**Finding the biaxial strain in the (001) plane that gives GaBP2 (P-4m2) the wanted mean nearest-neighbour distance**

At which biaxial strain in the (001) plane does the mean nearest-neighbour distance of GaBP2 (P-4m2) reach 2.113 Å, within 0.001 Å? We answer this with calculations using rSCAN in GPAW. The available settings are -1.5, -1, -0.5 and 0 %, and runs can only be done at these values.

At 0 %, the first calculation gives 2.118 Å.

Our result is too high, so we need to move the setting. We know that stretching a crystal usually moves its atoms apart. That points us to −0.5 %, which gives 2.113 Å. This result is within the tolerance, and we are done after two runs.